Mg3ZnS4 (C2/m): setting the strain normal to the plane through the choice of biaxial strain in the (010) plane

The question is at which biaxial strain in the (010) plane the strain normal to the plane of Mg3ZnS4 (C2/m) reaches 1.58 %, within 0.10 %. I approached it with PBEsol calculations in VASP. The available settings are limited to -2.4, -1.2, +1.2 and +2.4 %, so the answer has to be taken from among these.

At −1.2 %, the calculation gives 0.77 %.

Because a crystal that is stretched in a plane usually gets thinner across it, and the current value is too low, the appropriate next step is −2.4 %. The run there gives 1.60 %. This meets the target within the tolerance. The search is complete after two runs.